This section searches 8 crystals that contain cerium for one whose maximum zone-centre phonon frequency without LO shift equals 292.2 cm⁻¹, allowing a deviation of 10.0 cm⁻¹. Each candidate is calculated separately in GPAW 26.7.0 with PBE.

Earlier calculations provide the volume per atom for every candidate. These values are collected below.

| candidate | structure | volume per atom (Å³) |
|---|---|---|
| CeTeO | half-Heusler | 25.5 |
| CeAg2As2 | P-3m1 | 22.4 |
| CeSeO | half-Heusler | 21.1 |
| CeB6 | Pm-3m | 10.0 |
| CeO2 | fluorite | 13.6 |
| CeCdNi4 | F-43m | 14.8 |
| CeCuAgGe2 | I-4m2 | 19.3 |
| CeSO | half-Heusler | 19.0 |

As earlier results for crystals that contain cerium show, those with a larger volume per atom mostly have a lower maximum zone-centre phonon frequency without LO shift, and this relationship informs the order in which candidates are examined.

As the first candidate, CeO2 is calculated, yielding a maximum zone-centre phonon frequency without LO shift of 419.1 cm⁻¹. This value is too high, so a crystal with a larger volume per atom is considered next: CeCdNi4, whose volume per atom is 14.8 Å³. It gives 287.0 cm⁻¹. As this value is within the tolerance of the target, the search is concluded, and this crystal is the one sought.